Search over the strain along [100] under uniaxial stress for a target uniaxial stress of OsSb2 (Pnnm)

The question was at which strain along [100] under uniaxial stress OsSb2 (Pnnm) would have a uniaxial stress of -1.52 GPa, to within 0.30 GPa. Calculations with PET-OMat-S in UPET 0.3.1 were used to answer it. We were able to run the calculations at -2, -1, +1 and +2 % and at no other settings.

A first run was made at +2 %. It gave 3.58 GPa. At this point the value was too high. From physics, more stretching needs more tensile stress. Following this, +1 % was run next and gave 1.80 GPa. A linear estimate from the last two runs put the target at about -0.9 %. The closest setting available was -1 %, and the run there gave -1.53 GPa. The result was within the tolerance, and the search ended here after three runs.